**Selection of films with (010) faces that contain phosphorus by electron affinity**

Which of 8 films with (010) faces that contain phosphorus has an electron affinity of 3.7 eV, within 0.1 eV? The electron affinity is calculated for one candidate at a time with PBEsol in GPAW. Before these calculations, the structures were relaxed with PBE.

The band gap of each candidate, known from earlier calculations, is listed below.

\begin{tabular}{lrrr}
\hline
candidate & crystal structure & film & band gap (eV) \\
\hline
AlGaInP3(010) & Imm2 & 6.0 Å & 0.430 \\
AlGa2InP4(010) & Cm & 9.9 Å & 1.471 \\
AlGa2As2P(010) & Imm2 & 6.0 Å & 0.286 \\
Ga3Sb2P(010) & Imm2 & 12.7 Å & 0.222 \\
AlGa3AsP3(010) & Cm & 3.9 Å & 1.938 \\
Al2GaInP4(010) & Cm & 9.9 Å & 1.066 \\
Al2GaAsP2(010) & Imm2 & 11.8 Å & 0.989 \\
Al2AsP(010) & Cm & 17.9 Å & 0.980 \\
\hline
\end{tabular}

Earlier results for films with (010) faces that contain phosphorus show that those with a larger band gap mostly have a smaller electron affinity, which guides the choice of candidates.

1. The first candidate, Al2GaInP4(010), gives an electron affinity of 4.4 eV.
2. To lower the result, AlGa3AsP3(010), with a larger band gap of 1.938 eV, is calculated next: 3.6 eV.

This crystal is therefore the one sought, and the search ends.